The shear strain between [1-100] and [11-20] at which the mean nearest-neighbour distance of WS2 (R3m) equals 2.412 Å within 0.001 Å is sought. Calculations are carried out with rev-vdW-DF2 in Quantum ESPRESSO. The available settings are limited to 0, +1.5, +3 and +4.5 %, and no runs are possible at other values.

The initial setting is 0 %, for which the calculation gives 2.417 Å.

Because the first run was placed at the end of the available range and its value was too high, the search is restricted to the settings on one side. The next run uses +3 %, and 2.406 Å is obtained.

A straight line through the last two runs reaches the target at about +1.4 %. The nearest available setting, +1.5 %, is used next and gives 2.412 Å.

With this result inside the tolerance, the search is complete after three runs.

A complete record of the runs is given in the following table, ordered as they were performed.

| strain (%) | mean nearest-neighbour distance (Å) |
|---|---|
| 0 | 2.417 |
| 3 | 2.406 |
| 1.5 | 2.412 |